For Ba3HfTi2O9 (Amm2), the biaxial strain in the (100) plane is varied until the volume per atom reaches 13.424 Å³ within 0.020 Å³. Each run is a MACE-MPA-0 calculation in MACE 0.3.16. At present, the runs are limited to -2.25, -1.5, -0.75 and 0 %.

At 0 %, the starting run gives 13.851 Å³. The value so far is too high. Since stretching a crystal usually gives it more volume, the next run uses −0.75 %, which gives 13.691 Å³. A linear estimate from the previous two runs gives about −2.00 %. Next comes −2.25 %, the nearest available setting, with 13.429 Å³. With the target of 13.424 Å³ met within the tolerance, the search ends.